Consider 11 crystals of space group P3m1 that contain sulfur. Using PBE in CP2K, we calculate the degree of spin polarisation near the Fermi level candidate by candidate until one reaches 46 % within 3 %. Before these calculations, the structures were relaxed with rev-vdW-DF2, a different method. The mean atomic mass is already known for every candidate and is listed in the table below.

```
candidate   mean atomic mass (u)
VWSe2S2                       76
ReSnS4                        72
ReMoSeS3                      76
ReSnSeS3                      80
CrSbS3                        54
VMoSe3S                       69
Ti2VSe4S2                     59
Ti2CrSe4S2                    59
VSbS3                         54
Re2SeS3                       91
V2TeSeS2                      62
```

For crystals of space group P3m1 that contain sulfur, earlier results indicate that mean atomic mass and degree of spin polarisation near the Fermi level mostly run against each other. A higher mean atomic mass tends to mean a smaller value of degree of spin polarisation near the Fermi level, and we let this steer the search. First we calculate Re2SeS3 and obtain a degree of spin polarisation near the Fermi level of 17 %. Since the result is too low, we choose VWSe2S2, whose mean atomic mass of 76 u is lower. The calculation gives 43 %. This crystal is therefore the one we were looking for.